This section describes a search for the thickness of a film with (311) faces that brings the surface energy of Ir (fcc) to 3.92 J/m², within 0.01 J/m². All runs use LDA in SIESTA 5.4.2. Runs can be carried out at 3.5, 6.9, 10.4 and 13.9 Å only.

An initial calculation at 6.9 Å yields 3.88 J/m². Being below the target, this result calls for a second run to show the direction of change. At 3.5 Å, the value is 3.86 J/m². Reversing the direction of the search, the next run is made at 13.9 Å. It gives 3.94 J/m². Since the results at 6.9 Å and 13.9 Å bracket the target, a run at the intermediate setting 10.4 Å follows, yielding 3.92 J/m². The deviation from 3.92 J/m² is within the tolerance. The search is therefore complete after four runs.